### ZrTiO4 (Pmma): the strain along [010] under uniaxial stress required for a prescribed mean nearest-neighbour distance

For ZrTiO4 (Pmma), we searched for the strain along [010] under uniaxial stress yielding a mean nearest-neighbour distance of 1.983 Å within 0.001 Å, with each run calculated at the PET-MAD-S 1.6+D3(BJ) level in UPET 0.3.1. Runs can be carried out only at -1.5, -0.75, 0, +0.75 and +1.5 %, with no intermediate settings.

Starting at 0 %, we obtain 1.978 Å.

With the current value too low, the choice of the next setting follows from the fact that stretching a crystal usually moves its atoms apart. Accordingly, +1.5 % is calculated next and yields 1.983 Å.

This agrees with the target of 1.983 Å within the tolerance, and the search therefore ends here.